CuBSe2 (I-42d): locating a target minimum direct gap as a function of pressure

This search addresses the pressure at which CuBSe2 (I-42d) attains a minimum direct gap of 1.392 eV (tolerance 0.010 eV), using VASP 6.6.1 at the AM05 level. The crystal structures were not relaxed in these calculations but taken from a prior relaxation with HSE06. The search was confined to the discrete settings 0, 3, 6 and 12 GPa.

At 12 GPa, a value of 1.137 eV is obtained. The value from the first run at an extreme setting was found to be too low, which left settings on one side only. 6 GPa was taken next and gave 1.261 eV. Linear estimation based on the last two runs gives a setting of about -0.3 GPa. The run at 0 GPa, the closest available, results in 1.398 eV. This result is within the tolerance, so the search was concluded.